At what pressure does the mean nearest-neighbour distance of YInMoSnS8 (I-4m2) reach 2.3454 Å, to within 0.0020 Å? We answer this with calculations using PBEsol in GPAW 26.7.0. Calculations are possible at 0, 1.5, 3 and 4.5 GPa, but not at any setting in between.

The first run, at 0 GPa, gives 2.3575 Å. The value so far is too high. Since pressure usually brings the atoms closer together, the next setting should be 3 GPa, which gives 2.3320 Å. From a straight line through the two most recent points, the target lies near 1.4 GPa. At 1.5 GPa, the nearest available setting, the result is 2.3441 Å. This is within the tolerance, so the search stops here.